Target: a density of states near the Fermi level of 0.89 states/eV per atom for Rb (bcc), within 0.01 states/eV per atom. Setting: share of Rb replaced by Cs. Method: PBEsol in VASP. For this, the options are 0, 25, 50, 75 and 100 %, with nothing outside that list.

The first run, at 75 %, gives 1.09 states/eV per atom. This is too high, and the right direction is not yet known. At 100 %, the second run gives 1.18 states/eV per atom.

A linear estimate from the last two runs points to about 19 %. The closest setting we can use is 25 %, and it gives 0.95 states/eV per atom. By a linear estimate from the last two points, the target sits at about 5 %. The run at 0 %, the closest available, gives 0.89 states/eV per atom. Close enough to 0.89 states/eV per atom, so no further runs are needed.